The question considered here is at which biaxial strain in the (001) plane the mean nearest-neighbour distance of PrAlSn (I4_1md) reaches 2.884 Å, to within 0.003 Å. It is answered by calculations with PBE in VASP 6.6.1. Only the settings -3, -1.5, 0, +1.5 and +3 % are accessible to calculation.

A first calculation at +3 % yields 2.902 Å. The value obtained so far is too high. Since stretching a crystal usually moves its atoms apart, the next run is made at 0 %, which gives 2.885 Å. The result is thus close enough to the target, and the search is complete after two runs.